Candidates are calculated one after another until one has an elastic constant C44 of 39 GPa, within 4 GPa. The pool holds 11 crystals of space group P-3m1 that contain nitrogen. The method is SevenNet-l3i5 in SevenNet.

Each candidate has a formation energy from earlier calculations. These values are collected in the table.

```
candidate  formation energy (eV/atom)
Sc2InN3                        -1.204
Hf2CrN3                        -1.332
YSc2N3                         -1.833
TaMo2C2N                       -0.193
TiMoN2                         -0.971
ZrHf2C2N                       -1.283
SrCa2N2                        -0.692
Sc2AlN3                        -1.651
WMoN2                          -0.313
HfTi2N3                        -1.758
Sc2GaN3                        -1.307
```

Earlier results for crystals of space group P-3m1 that contain nitrogen show a trend. Those with a higher formation energy mostly have a lower elastic constant C44. This guides the choice of candidate.

The first candidate is Sc2AlN3. Its elastic constant C44 comes out as 104 GPa. This is above the target. The next candidate should have a higher formation energy. The choice is TiMoN2 (-0.971 eV/atom), which gives 59 GPa. The linear estimate from the last two results is a formation energy of roughly -0.669 eV/atom. SrCa2N2, with -0.692 eV/atom, is the closest of those left, and its result is 40 GPa. This crystal is the one that was looked for.